The question here is at which biaxial strain in the (0001) plane the mean nearest-neighbour distance of La2TiFeO6 (R-3) reaches 2.0628 Å, within 0.0020 Å. Calculations with SevenNet-l3i5 in SevenNet answer it. Since the calculations can only be done at -2, -1, 0, +1 and +2 %, the question really comes down to which of these settings gets closest.

Starting at +2 %, the value is 2.0869 Å. The current result is too high, and stretching a crystal usually moves its atoms apart. Putting those two together, the next setting to try was +1 %. It gave 2.0782 Å. Drawing a straight line through the last two results puts the target at roughly -0.8 %. The closest setting I could use is -1 %, and it gives 2.0621 Å. This result is within the tolerance, which ends the search.